Target volume per atom search in crystals of space group I4/mcm

Which of 12 crystals of space group I4/mcm has a volume per atom of 32.795 Å³, within 0.600 Å³? The volume per atom is calculated with PBEsol in VASP, one candidate at a time. The table below lists the mean atomic mass of each candidate, which is already known.

| candidate | mean atomic mass (u) |
|---|---|
| RuPbO3 | 71.3 |
| Na2Au | 81.0 |
| MnGe2 | 66.7 |
| TlBiTe2 | 167.1 |
| LiInTe2 | 94.2 |
| ZnGeTe2 | 98.3 |
| HfCdO3 | 67.8 |
| Zr2Ni | 80.4 |
| La3In4Cl | 113.9 |
| Pt3Ge | 164.5 |
| Zr2Rh | 95.1 |
| AlInSe2 | 74.9 |

The choice is guided by earlier results for crystals of space group I4/mcm: where the mean atomic mass is higher, the volume per atom is mostly larger too.

For MnGe2, the first candidate, the volume per atom is 14.098 Å³.

Below target, so the search moves to a higher mean atomic mass: Pt3Ge at 164.5 u gives 15.020 Å³.

Since the result falls short of the target, TlBiTe2 follows, with a higher mean atomic mass of 167.1 u, and yields 33.135 Å³.

Target reached: TlBiTe2 gives 33.135 Å³, close enough to 32.795 Å³, after three runs in all.